Using Quantum ESPRESSO with vdW-DF3-opt1, we locate the pressure at which GaSe (R3m) reaches a lattice parameter a of 3.7238 Å to within 0.0060 Å. The available settings are limited to 0, 1.5, 3 and 4.5 GPa.

Our starting point is 0 GPa, with a result of 3.7642 Å.

We know that pressure usually shortens the lattice parameters. As the present value is too high, the search continues with 1.5 GPa and obtains 3.7339 Å.

Since the previous step falls short, we proceed in the same direction to 3 GPa, which yields 3.7060 Å.

The target of 3.7238 Å falls between the results of the adjacent settings 1.5 GPa and 3 GPa. Both miss the tolerance, so the search finds no suitable setting. The best of the two is 1.5 GPa, which gives 3.7339 Å, and a straight line between the results meets the target at about 2.0 GPa.